### Substitution energy screening of point defects in crystals that contain tellurium

Goal: pick, from 12 point defects in crystals that contain tellurium, a crystal with a substitution energy of -0.440 eV within 0.070 eV. The substitution energy comes from PBE+D3(BJ) runs in Quantum ESPRESSO 7.5, one candidate at a time.

The table below lists the distance to the site's neighbours of each candidate from earlier calculations.

```
candidate,crystal structure,defect,mean distance to neighbours (Å)
TeSe,P3_221,"I-doped, +1.6% biaxial strain in the (0001) plane, cell of 24 atoms",3.047
Bi2TeSe,P3m1,"Cl-doped, cell of 36 atoms",3.202
BiSb3Te3Se3,R3m,"As-doped, cell of 30 atoms",2.788
InTe,P6_3/mmc,"Pb-doped, −1.2% biaxial strain in the (0001) plane, cell of 32 atoms",2.988
BiSb3Te5S,R3m,"As-doped, cell of 40 atoms",2.781
In4Te2SeS,P3m1,"Sb-doped, cell of 32 atoms",2.792
Hg3TeS2,C2,"Br-doped, cell of 24 atoms",2.823
GaIn3Te2Se2,P3m1,"As-doped, cell of 32 atoms",2.523
BiSbTe2Se,R3m,"Pb-doped, cell of 35 atoms",3.100
Sb2Te2S,P1,"Bi-doped, cell of 30 atoms",2.783
Ga4Te2SeS,P3m1,"Sb-doped, cell of 32 atoms",2.625
BiSbTe2S,R3m,"Br-doped, cell of 35 atoms",3.134
```

Among point defects in crystals that contain tellurium, those with a larger distance to the site's neighbours mostly have a lower substitution energy, according to earlier results. We use this to choose the next candidate.

1. We start with As-doped BiSb3Te3Se3, which gives 0.909 eV.
2. Too high. The next choice is Cl-doped Bi2TeSe, with a larger distance to the site's neighbours of 3.202 Å, and it returns -0.423 eV.

That value meets the target, which identifies this crystal and ends the search.